Search across 11 crystals of three elements. Target density: 13.326 g/cm³ ± 0.300 g/cm³. Each candidate is run with PBEsol in the unnamed code. The table lists the known mean atomic mass of each candidate.

```json
[
  {"candidate": "Ca2In2O5 (Ima2)", "mean atomic mass (u)": 43.31},
  {"candidate": "Zr3HfSi8 (Cm)", "mean atomic mass (u)": 56.40},
  {"candidate": "Nb2Cu3O8 (P-1)", "mean atomic mass (u)": 38.80},
  {"candidate": "Mn5CoSi6 (Immm)", "mean atomic mass (u)": 41.84},
  {"candidate": "Ni3CuSn2 (P6/mmm)", "mean atomic mass (u)": 79.51},
  {"candidate": "WMoC (Pmn2_1)", "mean atomic mass (u)": 97.27},
  {"candidate": "TiNiSi (P-62m)", "mean atomic mass (u)": 44.88},
  {"candidate": "Hf4CN2 (I4/mmm)", "mean atomic mass (u)": 107.71},
  {"candidate": "CdPtF6 (R-3)", "mean atomic mass (u)": 52.68},
  {"candidate": "ZrSiO4 (P4/mmm)", "mean atomic mass (u)": 30.55},
  {"candidate": "SrPd4O8 (R-3m)", "mean atomic mass (u)": 49.33}
]
```

Among crystals of three elements, earlier results link a higher mean atomic mass to a higher density in most cases. The search uses this to pick the next candidate. Run 1, CdPtF6: 6.250 g/cm³. Result too low. Next candidate Hf4CN2, mean atomic mass 107.71 u, higher than before. Result 13.438 g/cm³. Result for Hf4CN2, 13.438 g/cm³, satisfies the target of 13.326 g/cm³ after two runs.